The task is to find the share of Se replaced by S that brings the lattice parameter a of In2TeSe (single layer) to 4.1161 Å within 0.0040 Å. I use MACE-MPA-0+D3(BJ) in MACE 0.3.16 for each run. Runs are only possible at 0, 33.3, 66.7 and 100 %.

The first run, at 33.3 %, gives 4.1472 Å.

The value is above the target. To learn which direction lowers it, I run a second point at 100 % and get 4.0886 Å.

A straight line through the last two runs reaches the target at about 69 %. The nearest available setting is 66.7 %, which gives 4.1185 Å.

That is close enough to the target of 4.1161 Å, and I stop.